A search over strain along [001] under uniaxial stress for a target volume per atom in Sr2MgGe2O7 (P-42_1m)

At which strain along [001] under uniaxial stress does Sr2MgGe2O7 (P-42_1m) reach a volume per atom of 14.856 Å³, within 0.005 Å³? We determine this by PET-MAD-S 1.6 calculations with UPET 0.3.1. For this question, only the settings -0.5, 0, +0.5 and +1 % are open to us in the runs.

At +0.5 %, the first calculation gives 14.822 Å³.

Known from physics: stretching a crystal usually gives it more volume. With the current value too low, the search moves to +1 % and obtains 14.859 Å³. That is close enough to the target, and no further run is needed.